**Selecting a crystal by volume per atom from among crystals that contain fluorine**

Target: a volume per atom of 14.18 Å³, within 0.30 Å³, among 12 crystals that contain fluorine. Candidates are calculated sequentially with PBE in SIESTA 5.4.2. Below, the candidates are listed together with their mean atomic mass, which is known beforehand.

| candidate | mean atomic mass (u) |
|---|---|
| MgF2 (rutile) | 21 |
| CsYF4 (R-3m) | 50 |
| Hg2AsF (P-6m2) | 124 |
| MgFeF4 (Cmmm) | 26 |
| Li2BrF (Pmmn) | 28 |
| NaZnCO3F (P-6m2) | 24 |
| KCdCO3F (P-6m2) | 33 |
| Li2ZrF6 (P-31m) | 24 |
| Cs2NaAgF6 (I4/mmm) | 51 |
| LiAgSb2F12 (R-3m) | 37 |
| LiNbF6 (R-3) | 27 |
| HgF2 (fluorite) | 80 |

The choice of candidate is guided by earlier results for crystals that contain fluorine: in these, the mean atomic mass and volume per atom mostly rise together, so a higher mean atomic mass points to a larger volume per atom.

First, KCdCO3F is calculated, giving 14.62 Å³. The result lies above the target. We therefore move to a lower mean atomic mass and try Li2BrF (28 u), which gives 15.16 Å³. The result for Li2BrF moved away from the target, contrary to the rule of thumb, so the mean atomic mass does not determine the outcome on its own. The search continues. As the value exceeds the target, a crystal with a lower mean atomic mass is chosen next. This is MgF2, at 21 u, and the result is 11.63 Å³. A linear estimate from the last two results suggests a mean atomic mass of roughly 26 u. The nearest remaining candidate is MgFeF4, at 26 u, which yields 12.15 Å³. Since the value is too low, LiNbF6 is tried next because of its higher mean atomic mass of 27 u. Its result is 14.36 Å³. With this result inside the tolerance, the crystal sought has been found.